## Finding a target maximum zone-centre phonon frequency without LO shift among crystals that contain boron

Among 9 crystals that contain boron, which one has a maximum zone-centre phonon frequency without LO shift of 804.4 cm⁻¹, within 20.0 cm⁻¹? I find out with rVV10 calculations in the unnamed code, one crystal at a time. Below is the mean atomic mass of all candidates, known before the search.

```json
[
  {"candidate": "BAs", "structure": "Fmm2", "mean atomic mass (u)": 42.87},
  {"candidate": "InBN2", "structure": "Pmma", "mean atomic mass (u)": 38.41},
  {"candidate": "BSbN2", "structure": "Pmma", "mean atomic mass (u)": 40.15},
  {"candidate": "NaHgB2C2", "structure": "P-3m1", "mean atomic mass (u)": 44.87},
  {"candidate": "BP", "structure": "Fmm2", "mean atomic mass (u)": 20.89},
  {"candidate": "B3PN2", "structure": "P6_3/mmc", "mean atomic mass (u)": 15.24},
  {"candidate": "GaB2PN2", "structure": "Cm", "mean atomic mass (u)": 25.06},
  {"candidate": "InBP2", "structure": "P-6m2", "mean atomic mass (u)": 46.89},
  {"candidate": "BN", "structure": "Fmm2", "mean atomic mass (u)": 12.41}
]
```

To pick candidates, I rely on what earlier results show for crystals that contain boron: those with a higher mean atomic mass mostly have a lower maximum zone-centre phonon frequency without LO shift. My first calculation is for B3PN2, which gives 1518.8 cm⁻¹. I need a lower value, so I go to a crystal with a higher mean atomic mass. For NaHgB2C2, with 44.87 u, I get 775.9 cm⁻¹. A straight line through the last two results puts the target at a mean atomic mass of about 43.73 u. Of the candidates left, BAs comes nearest (42.87 u), and it gives 804.0 cm⁻¹. It matches the target of 804.4 cm⁻¹ within the tolerance, so this is the crystal I was looking for.